We searched for the share of Se replaced by Te that brings the formation energy of PdBiSe (P2_13) to -0.3580 eV/atom within 0.0020 eV/atom, using r2SCAN in VASP. No setting other than 0, 25, 50, 75 and 100 % can be run.

A first calculation at 50 % yields -0.3679 eV/atom.
The value is too low. With only one point, the direction is unclear, so we try 25 %, which gives -0.3831 eV/atom.
From a straight line through the last two runs, the estimate is 66 %. The run at 75 %, nearest to it, gives -0.3578 eV/atom.
That is within tolerance, so no further run is needed. The search took three runs.